Using r2SCAN+D4 in the unnamed plane-wave code, we search for the shear strain between [110] and [001] at which the mean nearest-neighbour distance of BaSrCu2S2F2 (P4mm) equals 2.4394 Å to within 0.0006 Å. We should keep in mind that runs are possible only at 0, +1.2, +2.4 and +3.6 %.

Starting at 0 %, we obtain 2.4468 Å.

A value that is too high at an end of the range tells us which way to go, since settings exist on one side only. The next step is +2.4 %, and this run gives 2.4395 Å. That falls within the tolerance, so no further runs are needed, and the search is complete after two runs.